Screening crystals that contain nitrogen by minimum direct gap

We look for a minimum direct gap of 6.17 eV, within 0.20 eV, among 10 crystals that contain nitrogen. One crystal is calculated at a time. The method is HSEsol, and the program is VASP. Before these calculations, all structures had been relaxed with r2SCAN. Each candidate has a known mean atomic mass. These values are listed here.

| candidate | structure | mean atomic mass (u) |
|---|---|---|
| Al6PN5 | Cm | 22 |
| NaCNO | R3m | 16 |
| YSc2N3 | C2/c | 37 |
| CN | Pnnm | 13 |
| ZnGa2SnN4 | Pm | 47 |
| SiGe5N8 | Pm | 36 |
| Sc5Al3N8 | C2/m | 26 |
| AlCuNF | P3m1 | 31 |
| YSc2InN4 | I4/mmm | 44 |
| YScIn2N4 | P4mm | 52 |

Among crystals that contain nitrogen, a higher mean atomic mass usually goes with a smaller minimum direct gap. The search uses this to pick the next candidate.

The search starts with Al6PN5. The result is 1.64 eV. This is too low. So a crystal with a lower mean atomic mass is next: CN, with 13 u. It gives 6.03 eV. The result is within the tolerance of the target. This crystal is the answer, found after two runs.